Task: find the biaxial strain in the (001) plane at which Mo2SeS3 (P2_1/m) has a band gap of 0.98 eV, within 0.02 eV. The runs use HSE06@PBE in GPAW. All structures had been relaxed with r2SCAN+D3(BJ) first. That is a different method from the one used here. The choice of setting is limited to -2.4, -1.2, 0, +1.2 and +2.4 %.

At 0 %, the first run gives 1.29 eV. The result is too high. To find which way to go, the next run is at −1.2 %. It gives 1.34 eV. The last step went the wrong way. The next run is at +1.2 %, on the other side. It gives 1.19 eV. Right direction, not far enough. We continue to +2.4 % and get 0.98 eV. This meets the target 0.98 eV. No further runs are needed.